We want to find the share of Ge replaced by Si at which Ti2TaPd3Ge3 (Amm2) has a density of 8.806 g/cm³, give or take 0.060 g/cm³. To find it, we run r2SCAN calculations in GPAW. The available settings are limited to 0, 33.3, 66.7 and 100 %.

The first run, at 0 %, gives 9.602 g/cm³.
The value from the first run, made at one end of the range of settings, is too high. The remaining candidates all lie on one side of it. Taking 66.7 % next, we get 8.840 g/cm³.
This is close enough to the target, and no further runs are needed.